Screening crystals of space group P6/mmm for a chosen value of density

We search 9 crystals of space group P6/mmm for a density of 5.67 g/cm³, within 0.10 g/cm³, calculating one candidate at a time with PBE in the unnamed code.

Each candidate's mean atomic mass is known already. These values are listed below.

| candidate | mean atomic mass (u) |
|---|---|
| Nb3C2 | 61 |
| YSc2 | 60 |
| YCu2Sb3 | 97 |
| CdTeSe4 | 93 |
| GaPt2F | 120 |
| In3O | 90 |
| Si3Te | 53 |
| Ag3SnSe | 104 |
| ScAl3As4 | 53 |

For crystals of space group P6/mmm, earlier results indicate that the mean atomic mass and the density mostly rise together, with a higher mean atomic mass going with a higher density. We let this guide the search.

The search starts with YCu2Sb3, for which the result is 6.79 g/cm³.

The value is too high. A lower mean atomic mass should help, so we take In3O, whose mean atomic mass is 90 u, and obtain 5.72 g/cm³.

This is the crystal we were looking for, so the search ends here after two runs.